The in-plane stress of TiPtGe (half-Heusler) is to be brought to −1.495 GPa, within 0.300 GPa, by choosing the biaxial strain in the (111) plane. Each run is a PBEsol calculation in the unnamed plane-wave code. The available settings are -1, -0.5, +0.5 and +1 %. Runs cannot be performed anywhere else.

A first calculation at −1 % yields −3.123 GPa.

The current result is too low. Given that more stretching needs more tensile stress, −0.5 % is the sensible next choice, and it yields −1.544 GPa. This falls within the tolerance, which ends the search.